The problem is to find which of 10 crystals that contain zinc has a refractive index at 193 nm of 2.058, within 0.040. The refractive index at 193 nm is calculated with PBEsol in VASP 6.6.1, for one candidate at a time. Earlier work has established the band gap of all candidates. The values are as follows.

```
candidate   structure  band gap (eV)
ZnBePb2As4      I-42m           0.00
ZnCuO2           P3m1           0.00
ZnCdC2N4         R-3m           2.13
Mg3ZnSe2S2         Pm           2.20
ZnPbSe2        P4/mmm           0.00
ZnCN2            R-3m           1.98
Mg3ZnS4         P-43m           2.86
CsZn4AsN2      P4/mmm           0.00
Zn3PbSe4        Pm-3m           0.00
ZnWSe4           Pnc2           0.00
```

Among crystals that contain zinc, a larger band gap has mostly gone together with a higher refractive index at 193 nm in earlier results. We use this tendency to choose among the candidates. For ZnPbSe2, the first candidate, the refractive index at 193 nm is found to be 1.135. This is too low, so a crystal with a larger band gap is taken next: Mg3ZnSe2S2, with a band gap of 2.20 eV. It gives 2.184. Assuming a straight-line relation between the last two results, we arrive at a band gap of about 1.94 eV. Taking ZnCN2, at 1.98 eV the nearest remaining, we find 1.919. The last two results suggest, on a straight line, a band gap of about 2.10 eV. We therefore calculate ZnCdC2N4, whose band gap of 2.13 eV is the closest remaining, and obtain 2.055. The value is within the tolerance of the target, and this crystal is the one sought.